For BP (zinc blende), the strain along [001] under uniaxial stress is sought at which the mean nearest-neighbour distance comes to 1.948 Å, with a tolerance of 0.001 Å. The runs are PBEsol calculations performed in the unnamed code. The set of settings at which runs are possible is limited to -2.4, -1.6, -0.8 and 0 %.

The search begins at 0 %, where the value is 1.957 Å.

The current value is too high. It is known that stretching a crystal usually moves its atoms apart. The search therefore moves to -1.6 %, which yields 1.951 Å.

From a linear estimate based on the last two runs, the target lies at about -2.40 %. The next run is therefore made at -2.4 %, the nearest available setting, and gives 1.948 Å.

This value meets the target of 1.948 Å within the tolerance, and no further run is needed.